The goal is the biaxial strain in the (0001) plane that brings the maximum zone-centre phonon frequency without LO shift of WMoSe2S2 (P-6m2) to 428.73 cm⁻¹, within 1.00 cm⁻¹. We calculate with rev-vdW-DF2 in CP2K. The data set contains runs at 0, +1.2, +2.4 and +3.6 % only.

The first run, at 0 %, gives 451.86 cm⁻¹.

A value that is too high at the outermost setting leaves only one direction open. The search therefore tries +1.2 % next and obtains 444.72 cm⁻¹.

Drawing a straight line through the last two results, we expect the target at about +3.9 %. The run at +3.6 %, the nearest option, yields 428.14 cm⁻¹.

This value falls within the tolerance of the target, so the search ends here after three runs.